Si2GeSnO8 (Cmm2): finding the biaxial strain in the (100) plane for a given volume per atom

Search for the biaxial strain in the (100) plane that brings the volume per atom of Si2GeSnO8 (Cmm2) to 9.730 Å³, within 0.020 Å³. The values are calculated with SevenNet-l3i5 in SevenNet. Runs can be made only at -1.6, -0.8, 0, +0.8 and +1.6 %. Settings in between cannot be run.

Start at 0 %. Result: 9.485 Å³. Because stretching a crystal usually gives it more volume and the current value is too low, the next setting to try is +0.8 %. This yields 9.609 Å³. The last two runs define a straight line. It hits the target near +1.58 %. The run at +1.6 %, the nearest setting, gives 9.733 Å³. The target was 9.730 Å³. This result is within the tolerance, so the search ends.